It is asked at which number of layers the minimum direct gap of Ga2SeS (P-3m1) reaches 2.324 eV, within 0.040 eV. The question is answered by calculations with PBE+D3(BJ) in Quantum ESPRESSO 7.5. The settings open to calculation are restricted to 1, 2, 3 and 4 layers.

A first calculation is made at 2 layers, giving 1.869 eV. The value obtained is too low. To establish which way to go, a further run is carried out at 4 layers, which yields 1.480 eV. The value moved away from the target. A run on the other side, at 1 layer, follows and yields 2.337 eV. With this result the target of 2.324 eV is reached within the tolerance, and the search is ended.

A summary of every run described so far is provided below, with the runs listed in the order in which they were made.

```
layers  minimum direct gap (eV)
2                         1.869
4                         1.480
1                         2.337
```